## MgO (wurtzite): setting the density through the choice of biaxial strain in the (10-10) plane

The question is at which biaxial strain in the (10-10) plane the density of MgO (wurtzite) reaches 2.952 g/cm³, within 0.005 g/cm³. I approached it with r2SCAN+D3(BJ) calculations in VASP. The available settings are limited to -2, -1, 0, +1 and +2 %, so the answer has to be taken from among these.

At 0 %, the calculation gives 2.896 g/cm³. Because stretching a crystal usually lowers its density, and the current value is too low, the appropriate next step is -2 %. The run there gives 2.952 g/cm³. The target is met at -2 %, where the calculation gives 2.952 g/cm³. In total, two runs were made.